### Determination of the biaxial strain in the (0001) plane yielding a specified strain normal to the plane for Al4C3 (R-3m)

Calculations with PW91 in GPAW were used to find the biaxial strain in the (0001) plane at which Al4C3 (R-3m) attains a strain normal to the plane of -0.5 %, within 0.1 %. The settings available for the runs are limited to -1.6, -0.8, +0.8 and +1.6 %.

The first run, at -1.6 %, gave 0.5 %.

Because a crystal that is stretched in a plane usually gets thinner across it, a value that is too high indicates on which side the next setting should lie. Accordingly, -0.8 % was tried, with a result of 0.2 %.

A straight line through the last two runs reaches the target at about +1.07 %. The nearest available setting, +0.8 %, gave -0.2 %.

By a linear estimate, the target is reached at about +2.00 %. The run at the nearest setting, +1.6 %, yielded -0.5 %.

This meets the target of -0.5 %: at +1.6 %, -0.5 % is obtained. The search required four runs.

The table below gives every run in the sequence in which it was carried out.

| strain (%) | normal strain (%) |
|---|---|
| -1.6 | 0.5 |
| -0.8 | 0.2 |
| 0.8 | -0.2 |
| 1.6 | -0.5 |